We seek the biaxial strain in the (0001) plane at which the minimum direct gap of Mg3ZnO4 (R-3m) comes to 3.35 eV, within 0.01 eV. Each run is a calculation with PBE in FLEUR. The available runs are limited to -3, -2, -1 and 0 %.

The first run, at 0 %, gives 3.17 eV.

The opening run sat at one end of the range of settings. Its value is too low. This leaves only the settings on one side. The search continues with -2 %, which yields 3.30 eV.

By a linear estimate, the target lies at about -2.8 %. The closest setting we can use is -3 %, which gives 3.35 eV.

This lies within the tolerance. The search ends here.